For GeSiC2 (P-4m2), the aim is to find the biaxial strain in the (100) plane at which the mean nearest-neighbour distance comes to 1.948 Å, within 0.002 Å, using PBE calculations in VASP. Only the settings -2, -1, 0, +1 and +2 % were available for the runs.

At 0 %, the first run yields 1.930 Å.

It is known that stretching a crystal usually moves its atoms apart. With the present value too low, the next run therefore uses +2 %, which yields 1.947 Å.

Reaching 1.947 Å at +2 %, the run meets the target of 1.948 Å. The search took two runs.